Using GPAW with PBE+D3(BJ), a series of runs is made to locate the strain along [100] under uniaxial stress at which the volume per atom of Mo4Se7S (Pm) matches 19.09 Å³ to within 0.03 Å³. Calculations can be run only at the following settings: -2.4, -1.2, 0, +1.2 and +2.4 %.

Run one is made at 0 % and gives 19.38 Å³. The value so far is too high. Since stretching a crystal usually gives it more volume, the next setting lies on the side this indicates, and −1.2 % gives 19.24 Å³.

Fitting a straight line to the last two results puts the target at roughly −2.5 %. The closest setting that can be used is −2.4 %, and it gives 19.09 Å³. This falls within tolerance, so the search is complete after three runs.

For reference, the runs are summarised below in the sequence in which they were made.

| strain (%) | volume per atom (Å³) |
|---|---|
| 0 | 19.38 |
| −1.2 | 19.24 |
| −2.4 | 19.09 |